Finding the thickness of a film with (010) faces that gives NbMo (Cmmm) a chosen mean nearest-neighbour distance

The aim is a mean nearest-neighbour distance of 2.756 Å for NbMo (Cmmm), within 0.003 Å, and the setting to vary is the thickness of a film with (010) faces. Each run is a PBE calculation in Quantum ESPRESSO. For this question I work with the settings 4.6, 9.2, 13.8 and 18.4 Å only, because those are the ones at which a run can be done.

To start, I take 4.6 Å and get 2.664 Å.

My first run used a setting at one end of the range, and the value came out too low. That leaves settings on one side only, so I try 9.2 Å next, which gives 2.734 Å.

The last step went the right way but not far enough, so I go on to 13.8 Å. This gives 2.750 Å.

That moved in the right direction, though not far enough. The next run is at 18.4 Å, further on, and gives 2.757 Å.

The result lies within the tolerance of the target, so I am done after four runs.

For reference, here are all of these runs in the order I carried them out.

\begin{tabular}{lr}
\hline
thickness (Å) & mean nearest-neighbour distance (Å) \\
\hline
4.6 & 2.664 \\
9.2 & 2.734 \\
13.8 & 2.750 \\
18.4 & 2.757 \\
\hline
\end{tabular}